Locating the biaxial strain in the plane normal to [110] at which Si (diamond) reached the desired volume per atom

The question was at which biaxial strain in the plane normal to [110] the volume per atom of Si (diamond) would reach 19.8 Å³, within 0.1 Å³. Calculations with PBEsol in the unnamed code were used to answer it. No settings other than -1.09, -0.19, 0, +0.35, +1.25, +2.5 and +3.35 % could be used for the runs.

A first run was made at 0 %. It gave 20.1 Å³.

Because stretching a crystal usually gives it more volume, and the value up to this point was too high, -1.09 % was taken as the next setting. It yielded 19.7 Å³.

This lay within the tolerance of the target, and the search ended there after two runs.

An interpolation between the runs placed a value of exactly 19.8 Å³ at about -0.817 %.